Target: a Debye temperature of 684 K, with a tolerance of 6 K, from a pool of 12 crystals of space group P4/mmm that contain oxygen. We calculate candidates one by one with MACE-MPA-0 in MACE. The mean atomic mass of each candidate is already known and listed here.

```
candidate   mean atomic mass (u)
RbHf2GaO6                     61
KSrNb2O6                      41
BaZr2PbO6                     62
BaSr2Ru3O9                    51
BaHfGa2O6                     55
BaHfAl2O6                     47
MgCdO2                        42
CsNaNb2O6                     44
KRu2BiO6                      55
BaSrHfSnO6                    62
LuYAl2O6                      41
KSn2BiO6                      58
```

We can use what is known for crystals of space group P4/mmm that contain oxygen. In earlier results, those with a higher mean atomic mass mostly had a lower Debye temperature, so that is how we pick. The first candidate is CsNaNb2O6, and its Debye temperature comes out as 583 K. That is too low, so the next pick has a lower mean atomic mass: LuYAl2O6, at 41 u. It gives 681 K. LuYAl2O6 gives 681 K, close enough to 684 K, and we stop after two runs.